**Searching crystals of space group Immm for a chosen density of states near the Fermi level**

Among 11 crystals of space group Immm, we look for one with a density of states near the Fermi level of 0.604 states/eV per atom, within 0.020 states/eV per atom. We calculate candidates one by one with r2SCAN in the unnamed plane-wave code.

For each candidate, the table gives the known mean atomic mass.

```
candidate	mean atomic mass (u)
Zr3CN2	52.28
NbMo3	95.19
Ba3LaBi2	161.48
VCu2	59.34
Nb2CoSi2	60.18
Ti3CN2	30.60
CoNi2Si6	38.31
Hf3CN2	95.92
Ti2CrN3	31.63
PdRh2	104.08
AlMo3	78.71
```

The choice follows a trend seen in earlier results for crystals of space group Immm. Those with a higher mean atomic mass mostly have a higher density of states near the Fermi level.

We start with CoNi2Si6, whose density of states near the Fermi level comes out at 0.126 states/eV per atom.

We need a higher value, so we choose AlMo3, with a higher mean atomic mass of 78.71 u. Its result is 0.708 states/eV per atom.

Joining the last two results with a straight line, we expect the target near a mean atomic mass of 71.49 u. The nearest candidate left is Nb2CoSi2, with 60.18 u. It yields 0.599 states/eV per atom.

This is the crystal we are looking for, so the search stops here.